## Which biaxial strain in the (010) plane gives Si5GeN8 (Pm) the wanted minimum direct gap

The task is to find the biaxial strain in the (010) plane at which Si5GeN8 (Pm) has a minimum direct gap of 5.72 eV, to within 0.01 eV. The calculations use HSE06@PBE in GPAW. All structures had been relaxed beforehand with PBEsol. The calculations can be set up for the following settings and no others: -0.5, 0, +0.5 and +1 %.

The search begins at +1 %, with a result of 5.61 eV. The first result, taken at an end of the range, was too low. This leaves only one direction open. Running with 0 % gives 5.79 eV. The last two runs define a line that meets the target near +0.39 %. Running at +0.5 %, the nearest setting, gives 5.71 eV. This falls within the tolerance. The search is complete after three runs.